Which of the crystals that contain lithium has the wanted electronic permittivity

Which of 11 crystals that contain lithium has an electronic permittivity of 3.90, within 0.05? To find out, we calculate the electronic permittivity with PBE+D3(BJ) in VASP for one candidate after another.

We already have the band gap of every candidate from earlier calculations. These values are:

<table>
<tr><th>candidate</th><th>band gap (eV)</th></tr>
<tr><td>LiH2N (P-42_1m)</td><td>3.96</td></tr>
<tr><td>LiBr (rock salt)</td><td>5.24</td></tr>
<tr><td>LiH2N (Fddd)</td><td>3.56</td></tr>
<tr><td>LiPO3 (R3m)</td><td>3.12</td></tr>
<tr><td>LiH2N (I-4)</td><td>3.57</td></tr>
<tr><td>LiHO (P2_1/m)</td><td>4.57</td></tr>
<tr><td>Li2TeO3 (Cmm2)</td><td>2.29</td></tr>
<tr><td>LiScBr4 (Cmmm)</td><td>2.07</td></tr>
<tr><td>LiIO4 (I4_1/a)</td><td>1.60</td></tr>
<tr><td>LiS2ClO2 (Imm2)</td><td>1.93</td></tr>
<tr><td>LiAlBr4 (Cmmm)</td><td>2.39</td></tr>
</table>

Among crystals that contain lithium, a larger band gap has mostly gone with a lower electronic permittivity in earlier results. We use this to pick the next candidate.

The search begins with LiS2ClO2, and the result is 3.22.

Too low. Moving to a smaller band gap, the search takes LiIO4, at 1.60 eV, which returns 3.94.

The search therefore ends with this crystal.